The task is to find which of 14 crystals of space group P-3m1 has a Young's modulus of 111.18 GPa, to within 10.00 GPa. The Young's modulus is calculated for one candidate at a time with PET-OMat-S in UPET 0.3.1.

Values of formation energy from earlier calculations are available for all candidates and are given here.

```
candidate    formation energy (eV/atom)
In2CuAu                           -0.12
Hf3TiNb2N6                        -1.53
In2CuAuSn4                        -0.01
BaSrIn4Bi4                        -0.34
MnPtTe2                           -0.17
AlCu2Ag                           -0.02
TiAl2Pd3                          -0.77
Ni3CuAu2Sn6                       -0.20
NiPtSn2                           -0.44
SrCa2As2                          -1.17
Zr2WN3                            -1.18
TiCrN2                            -1.11
Ta2WC3                            -0.33
Al6CoCu2                          -0.23
```

Earlier results for crystals of space group P-3m1 show that those with a higher formation energy mostly have a lower Young's modulus. This guides the choice of candidates.

MnPtTe2 was calculated first and gives 40.31 GPa. This is below the target, so a crystal with a lower formation energy was chosen next: NiPtSn2, whose formation energy is -0.44 eV/atom. It gives 113.40 GPa. The result lies within tolerance of the target of 111.18 GPa, so the search closes with this crystal.